We look for the share of S replaced by Se that brings the lattice parameter c of HfS2 (CdI2 type) to 5.971 Å within 0.010 Å, using PBE+D3(BJ) in GPAW. Runs are possible at 0, 25, 50, 75 and 100 %, and at no other setting.

We start at 50 % and obtain 5.938 Å.

This falls short of the target, and one point cannot tell the direction. A second run at 75 % gives 6.010 Å. We find no setting that satisfies the tolerance. The target 5.971 Å falls between the results of the adjacent settings 50 % and 75 %. The nearer one is 50 %, at 5.938 Å, and a straight line through both results crosses the target at about 61 %.